Sought here is the pressure at which ZrHfW2Mo2 (Imm2) attains a lattice parameter a of 5.259 Å, within 0.004 Å, as calculated with PBEsol in VASP 6.6.1. Runs are restricted to 0, 3, 6 and 9 GPa, and no intermediate settings can be computed.

The search begins at 0 GPa, which gives 5.306 Å. Because pressure usually shortens the lattice parameters, a value that is too high calls for a move toward 3 GPa. The run there gives 5.281 Å. A straight line through the last two runs reaches the target at about 5.6 GPa. The nearest available setting is 6 GPa, which gives 5.258 Å. This lies within the tolerance, and the search ends here.